At which strain along [001] under uniaxial stress does the minimum direct gap of AlInSbP (Pmm2) come to 0.357 eV, within 0.005 eV? This was answered with PBE calculations in FLEUR. The geometries came from an earlier relaxation with PBEsol. Runs were possible only at -3, -2, -1 and 0 %.

At 0 %, the first run gave 0.318 eV. Since the opening run sat at the edge of the available settings and came out too low, only one direction was left to search. −1 % followed and returned 0.356 eV. This was within the tolerance, and the search for 0.357 eV ended after two runs.